### Progress on adjusting strain along [001] under uniaxial stress to bring the density of TaMo3N4 (P2/m) to a target value

We want to find the strain along [001] under uniaxial stress at which the density of TaMo3N4 (P2/m) comes to 10.554 g/cm³, to within 0.006 g/cm³, using PBE calculations in Quantum ESPRESSO. Only the settings 0, +0.75, +1.5 and +2.25 % are available for runs.

The first run, at +1.5 %, gives 10.514 g/cm³. Our current value was too low. Physics helps here: stretching a crystal usually lowers its density. That fixes the side of the next setting, +0.75 %, and the run there gave 10.554 g/cm³. That meets the target of 10.554 g/cm³ within the tolerance, which ends the search after two runs.